It is asked at which biaxial strain in its plane the minimum direct gap of MoS2 (single layer) reaches 2.1 eV, within 0.1 eV. The question is answered by calculations with WC in GPAW. The settings open to calculation are restricted to -2.4, -1.2, 0, +1.2 and +2.4 %.

The first run, at 0 %, gives 1.8 eV.
The result lies below the target, and one run does not indicate the direction of change. A second run is therefore made at -2.4 %, giving 2.1 eV.
The tolerance is thereby met, and no further runs are needed.